### Tuning the volume per atom of SiC (P6_3mc) by strain along [0001] under uniaxial stress

The target is a volume per atom of 10.23 Å³ for SiC (P6_3mc), with a tolerance of 0.02 Å³. The strain along [0001] under uniaxial stress is varied between runs, each calculated with PBEsol in VASP 6.6.1. At settings other than -1.5, 0, +1.5 and +3 %, no runs could be done.

The calculation at 0 % serves as a starting point and gives 10.35 Å³. It is known that stretching a crystal usually gives it more volume. With the current value too high, the search therefore moves to -1.5 %, where the result is 10.23 Å³. This lies within the tolerance, and the search ends after two runs.